Target: a minimum direct gap of 2.1 eV, within 0.1 eV, among 12 crystals of four elements. Method: LDA in SIESTA, one candidate per run. For each candidate, the table lists the mean nearest-neighbour distance obtained in earlier calculations.

```
candidate	structure	mean nearest-neighbour distance (Å)
Sr2SnPbO6	I4/m	2.16
ZnAlPS	R3m	2.31
Al2In4Sb3P3	Cm	2.55
Ba2CaMoO6	Fm-3m	2.15
Sc2TaNbO8	P2	1.94
ZnCdW2O8	P2	1.88
HfZn4SiO8	I-4	1.82
NaLiMg2F6	Amm2	1.99
Al2Ga2As3P	Pm	2.40
Mo2Te2SeS	P3m1	2.55
Ca2TiSiO6	Fm-3m	1.94
Zn3CdHgS5	R3m	2.35
```

Among crystals of four elements, a larger mean nearest-neighbour distance has mostly gone together with a smaller minimum direct gap in earlier results. The search uses this as a guide.

1. We start with Mo2Te2SeS. Its minimum direct gap comes out as 1.1 eV.
2. The value is too low. We move to a smaller mean nearest-neighbour distance and take Al2Ga2As3P (2.40 Å), which gives 1.4 eV.
3. Joining the last two results by a straight line gives a mean nearest-neighbour distance of roughly 2.05 Å for the target. The nearest candidate left is NaLiMg2F6 (1.99 Å), and it gives 7.0 eV.
4. From the last two points, a straight line suggests a mean nearest-neighbour distance of about 2.35 Å. Among those left, Zn3CdHgS5 is closest at 2.35 Å. Its result is 0.9 eV.
5. Assuming a linear relation through the last two results, the target corresponds to a mean nearest-neighbour distance of about 2.28 Å. The remaining candidate closest to this is ZnAlPS, with a mean nearest-neighbour distance of 2.31 Å, and it yields 2.2 eV.

This crystal is the one that was looked for, so the search ends here.